To find the biaxial strain in the (001) plane that brings the minimum direct gap of MgS (rock salt) to 5.19 eV within 0.04 eV, a series of PBE0@PBE calculations was run in GPAW. Before these calculations, the structures were relaxed using PBEsol. Calculations are, however, available only at -3, -1.5, 0, +1.5 and +3 %, so the answer must be drawn from these settings alone.

Starting at 0 %, one obtains 5.61 eV. To learn how the value responds, a second calculation is carried out at -3 %, the first having come out too high. It yields 5.86 eV. The direction was wrong. A run at +3 %, on the opposite side, gives 5.16 eV. With the target met to within the tolerance, nothing further is required.